This example shows how to search for the biaxial strain in the (001) plane that brings the volume per atom of Cd3Te2S (Cm) to 32.53 Å³, within 0.08 Å³. Each run is an r2SCAN calculation in VASP. We are limited to a fixed set of settings here, namely -2.4, -1.2, 0, +1.2 and +2.4 %, so no other values can be chosen.

Our first calculation is at -1.2 %. The result is 31.32 Å³. With the value currently too low, we can use the fact that stretching a crystal usually gives it more volume. This points us to 0 %, which gives 31.72 Å³. A straight line through the last two runs reaches the target at about +2.4 %. The nearest setting available is +2.4 %, which gives 32.58 Å³. This lies within the tolerance, so the search is finished after three runs.